Target: a formation energy of -0.718 eV/atom, tolerance 0.100 eV/atom, among 12 crystals of space group I4/mmm. The calculations use r2SCAN+D3(BJ) in GPAW and treat one candidate at a time.

Each candidate already has a calculated volume per atom. The values are these:

| candidate | volume per atom (Å³) |
|---|---|
| Zr2CS2 | 20.56 |
| LiCl | 19.66 |
| Hf2CS2 | 20.42 |
| SrC2 | 18.78 |
| HgI | 35.68 |
| SnF4 | 12.78 |
| HgF | 18.01 |
| NbF4 | 13.11 |
| AuCl | 21.31 |
| Ti2CS2 | 17.32 |
| HgCl | 27.13 |
| HgBr | 30.37 |

In crystals of space group I4/mmm, a larger volume per atom usually comes with a higher formation energy, according to earlier results. The search relies on this.

The search begins with LiCl, whose formation energy is -2.048 eV/atom. The result falls short of the target. We move to a larger volume per atom and pick HgBr (30.37 Å³), which gives -0.669 eV/atom. This is the crystal sought. The search takes two runs in all.